Among 12 crystals that contain gallium, I searched for the one whose band gap is 1.522 eV, with a tolerance of 0.060 eV. I calculated the band gap for each candidate in turn using LAK in VASP 6.6.1. The crystal structures used here had already been relaxed with r2SCAN.

For every candidate the mean atomic mass was known beforehand, as shown in the table.

```
candidate	structure	mean atomic mass (u)
Al3Ga2Sb5	Imm2	82.9
Ga2In3As3P2	R3m	77.1
Nb12Al2GaSn	Fm-3	84.8
Ga2InN3	C222_1	49.4
GaB4N5	R3m	18.3
AlGa3As2N2	Cmm2	51.8
ScGaCu2O4	R-3m	38.2
Sc2Ga4FeGe2	I4/mmm	63.3
SrGaSn	P6_3/mmc	92.0
GaInAsP	Cm	72.6
AlGaIn2As4	R3m	78.3
GaInAs2	R-3m	83.6
```

My choice was guided by a trend in earlier results for crystals that contain gallium: those with a higher mean atomic mass mostly have a smaller band gap.

1. I started with GaInAs2, which gave 0.000 eV.
2. Because the result was too low, I looked for a lower mean atomic mass and chose Ga2InN3 at 49.4 u. I got 1.512 eV.

This crystal matches the target of 1.522 eV within the tolerance, which ended my search.